At what biaxial strain in the (100) plane does the mean nearest-neighbour distance of ZrHfCo4Si4 (C2/m) come to 2.336 Å (within 0.001 Å)? To find out, we ran PET-OMAD-S calculations in UPET. Runs can only be done at the following settings: -0.75, 0, +0.75 and +1.5 %.

The first run, at 0 %, gives 2.342 Å.

Given that stretching a crystal usually moves its atoms apart, and with the last value too high, the search moves on to -0.75 %. That run gives 2.336 Å. The target of 2.336 Å is met within the tolerance, and the search ends here.